## Finding the biaxial strain in the (100) plane at which MnFe5Co (Cm) reaches a target density

Here the task is to find which biaxial strain in the (100) plane gives MnFe5Co (Cm) a density of 7.84 g/cm³, within 0.01 g/cm³, and MEAM calculations in LAMMPS 22 Jul 2025 do the work. What we have to work with is a fixed set of settings, namely 0, +0.5, +1 and +1.5 %.

Beginning at 0 %, the result is 7.96 g/cm³. What we have so far is too high. Physics helps here: stretching a crystal usually lowers its density. Following that, the next setting is +1 %, and it gives 7.84 g/cm³. So we have hit the target of 7.84 g/cm³ within the tolerance, and it took two runs in total.